**Worked example: choosing from crystals that contain chlorine by band gap**

Here we search 12 crystals that contain chlorine for a band gap of 6.485 eV, allowing 0.200 eV either way. Every calculation is an r2SCAN+D4 run in VASP 6.6.1, made for one candidate before moving on.

The table lists the candidates together with their mean atomic masses, which are already known.

```
candidate	mean atomic mass (u)
ZnSCl (P2_1/m)	44.30
Mg3Bi2S2Cl8 (C2/m)	55.91
HgCl (I4/mmm)	118.02
MgCl2 (R-3m)	31.74
BeCl2 (CdI2 type)	26.64
KCl (CsCl type)	37.27
Bi4SeS3Cl4 (Pm)	96.07
K4Br3Cl (Im-3m)	53.94
K4BrCl3 (Im-3m)	42.83
TeCl2 (rutile)	66.17
BiCl (C2/m)	122.22
Bi2SeSCl2 (Pmc2_1)	99.98
```

Earlier results for crystals that contain chlorine show that those with a higher mean atomic mass mostly have a smaller band gap. We use this to guide the choice.

Take Mg3Bi2S2Cl8 first. Its calculated band gap is 2.254 eV.

The target has not been reached, and so the next choice is MgCl2, with a lower mean atomic mass (31.74 u). This gives 6.474 eV.

So this is the crystal we were seeking, and no further candidates need be examined.